Searching crystals that contain tellurium for a given minimum direct gap

Which of 16 crystals that contain tellurium has a minimum direct gap of 1.3 eV, within 0.1 eV? The minimum direct gap is calculated with r2SCAN in GPAW 26.7.0, one candidate at a time. Before these calculations, each structure was relaxed with PBEsol.

Known mean atomic mass of the candidates:

```
candidate     structure  mean atomic mass (u)
Mg3HgTe3S          P3m1                  86.0
Cd2TeS             P3m1                  96.1
ZnTe        zinc blende                  96.5
CdTe           wurtzite                 120.0
Mg3TeSeS           Imm2                  51.9
KNaHgTe2          P-4m2                 103.6
Si3TeO8              C2                  28.3
BaTe3           P-42_1m                 130.0
ZnCd2Te3           Imm2                 112.2
ZnCdHg2Te4        P-42m                 136.2
Rb2TeI3Cl3          R3m                  87.3
TeO3               R-3c                  43.9
Mg6TeSe3S2         P3m1                  47.9
CaAgTeF          P4/nmm                  73.6
MgHgTeSe           P3m1                 107.9
Pb2TeSe          P4/mmm                 155.2
```

Earlier results for crystals that contain tellurium show that those with a higher mean atomic mass mostly have a smaller minimum direct gap. This guides the choice of candidate. Si3TeO8 comes first. Its minimum direct gap is 4.3 eV. That is too high, so the next candidate has a higher mean atomic mass: CdTe, at 120.0 u. It gives 1.3 eV. A match. Search finished after two runs.